We want the biaxial strain in the (0001) plane at which VS2 (CdI2 type) has a mean nearest-neighbour distance of 2.3181 Å, to within 0.0010 Å. To find it we run LDA in CP2K 2026.2 at several settings. Only 0, +1.2, +2.4 and +3.6 % are available as settings for a run.

At +2.4 % the result is 2.3270 Å. Our last value was too high, and since stretching a crystal usually moves its atoms apart, we know where to look next. The run at +1.2 % gives 2.3184 Å. That is close enough to 2.3181 Å to count, so the search ends after two runs.